## Which of the crystals of space group P-3m1 that contain hydrogen reaches a target density

The question is which of 11 crystals of space group P-3m1 that contain hydrogen has a density of 5.65 g/cm³, to within 0.30 g/cm³. We answer it with PBE calculations in VASP, one candidate at a time.

Each candidate's mean atomic mass, known in advance, appears in the table below.

| candidate | mean atomic mass (u) |
|---|---|
| V3H2 | 31.0 |
| InFe2H3 | 38.3 |
| Be2H3O | 6.2 |
| MgH2O2 | 11.7 |
| HfH3Cl | 43.4 |
| Li3H8 | 2.6 |
| Al2H3 | 11.4 |
| Zn3BH9 | 16.6 |
| Mo2H3 | 39.0 |
| Ta3TeH2 | 112.1 |
| MoH6 | 14.6 |

Among crystals of space group P-3m1 that contain hydrogen, a higher mean atomic mass mostly goes with a higher density in earlier results. We use this trend to choose the next candidate.

Starting with InFe2H3, we find a density of 6.77 g/cm³. This is too high, so we turn to a crystal with a lower mean atomic mass: V3H2, with 31.0 u, gives 5.75 g/cm³. The result identifies this crystal as the one sought.